### Finding a crystal with the wanted maximum zone-centre phonon frequency without LO shift among crystals of 5 elements

The target was a maximum zone-centre phonon frequency without LO shift of 237 cm⁻¹, within 30 cm⁻¹, and the candidates were 12 crystals of 5 elements. I calculated them one at a time with r2SCAN in the unnamed code.

Earlier calculations had given the volume per atom for every candidate, listed below.

```
candidate,volume per atom (Å³)
ScAlGaBiO6 (R3),10.859
TiZnCuAgS4 (I-4),20.219
In2Ag2IBr2Cl (P4mm),35.307
ZnCu2GeTe2Se2 (P1),24.385
NaCdAgSiS4 (I-4),23.140
CuAg2C3S3N3 (Cm),20.525
AlGaIn2AsN3 (Cm),15.452
ZnAu2GeTe2Se2 (P1),27.543
ZnCuAgGeS4 (I-4),19.953
LuNbSiGeO8 (I-4m2),11.258
CaMg2ZnCd2S6 (Cm),24.287
BaSrHfSnO6 (Pmmm),13.995
```

In earlier results for crystals of 5 elements, the maximum zone-centre phonon frequency without LO shift was mostly lower when the volume per atom was larger, which I used to pick the next candidate.

My first pick was In2Ag2IBr2Cl, with a result of 165 cm⁻¹. Since the value was too low, I went for ZnAu2GeTe2Se2, with a smaller volume per atom of 27.543 Å³. It came out at 258 cm⁻¹. That matched the target of 237 cm⁻¹ within the tolerance, which made this crystal the answer.